The goal is a mean nearest-neighbour distance of 2.4395 Å, within 0.0200 Å. The candidates are 9 crystals of space group Cm. We compute them one by one using PET-OMAD-S in UPET 0.3.1.

For each candidate, the mean atomic mass is already known. Here it is:

```
candidate	mean atomic mass (u)
Cd6Te3Se2S	103.9
Hf2CoNi3Si4	70.4
ScAlGaIn3N6	47.5
Al2AsN	35.7
Mg3ZnSeS3	39.2
In4AsP3	78.4
Cd2Bi2S4IBr	97.8
NbAsP	66.3
Zr2HfN3	67.2
```

We can lean on earlier results for crystals of space group Cm. In those, the mean nearest-neighbour distance is mostly larger where the mean atomic mass is higher. So we pick candidates with that in mind. We start with Al2AsN. The result is 2.0438 Å. Too low. We move to In4AsP3, whose mean atomic mass is higher at 78.4 u. That gives 2.5537 Å. The last two results define a straight line. That line reaches the target near a mean atomic mass of 68.8 u. So we take Zr2HfN3, at 67.2 u, and get 2.2502 Å. Fit a line through the two latest results. It suggests a mean atomic mass of roughly 74.2 u. Among the rest, Hf2CoNi3Si4 is closest with 70.4 u. That gives 2.3569 Å. Here is where the search ends. The results so far, together with the rule we searched by, put the wanted crystal at a mean atomic mass between 70.4 u and 78.4 u. None of the untried candidates falls in that window. The closest we got was Hf2CoNi3Si4, at 2.3569 Å. That took four runs in total.